**Crystals of space group C2/m screened for a given transverse speed of sound**

Among 10 crystals of space group C2/m, one with a transverse speed of sound of 3.243 km/s, within 0.060 km/s, was sought. Each candidate was calculated in turn with SevenNet-0 in SevenNet. The mean atomic mass of each candidate was already known and is listed below.

| candidate | mean atomic mass (u) |
|---|---|
| Cr5W2 | 90 |
| GaWS4 | 64 |
| Al5NiCu4 | 45 |
| LuAg2RuO4 | 69 |
| Al5Ni4Cu | 43 |
| ZrHfGe2O8 | 45 |
| Sr4IrRuO8 | 55 |
| Fe3Ni4 | 57 |
| MgSiO3 | 20 |
| Hf2NbGeO8 | 54 |

For crystals of space group C2/m, a higher mean atomic mass had mostly gone with a lower transverse speed of sound in earlier results, and this was used to decide which candidate to try.

Cr5W2 came first and gave a transverse speed of sound of 1.471 km/s. This was too low, so a crystal with a lower mean atomic mass came next: Hf2NbGeO8, whose mean atomic mass was 54 u. It gave 3.261 km/s. This crystal met the target within the tolerance, so the search ended here.